A screen of crystals of space group P3m1 for a chosen minimum direct gap

Which of 13 crystals of space group P3m1 has a minimum direct gap of 5.544 eV, within 0.200 eV? We calculate the minimum direct gap with r2SCAN+rVV10 in the unnamed plane-wave code, one candidate at a time.

From earlier calculations, the formation energy of each candidate is known:

```
candidate,formation energy (eV/atom)
Al4TeSe2S,-0.7414
Sn3TeSeS,-0.3919
AlInBN3,-0.5414
SiPbN2,-0.2746
HgPbSe2,-0.2858
Si3GeO8,-2.6511
Ga4TeSe2S,-0.6071
YAlBN3,-0.8690
YScInN3,-1.4076
LaY3O6,-3.8300
TiSi5C6,-0.3050
In4TeSe2S,-0.5997
AlGa3In2N6,-0.5991
```

In crystals of space group P3m1, formation energy and minimum direct gap mostly move in opposite directions: a higher formation energy goes with a smaller minimum direct gap. Earlier results show this, and we use it here.

We calculate Al4TeSe2S first. It gives 1.899 eV. Too low. We move to a lower formation energy and pick Si3GeO8, whose formation energy is -2.6511 eV/atom. This gives 5.415 eV. This meets the target. Si3GeO8 gives 5.415 eV. The search took two runs.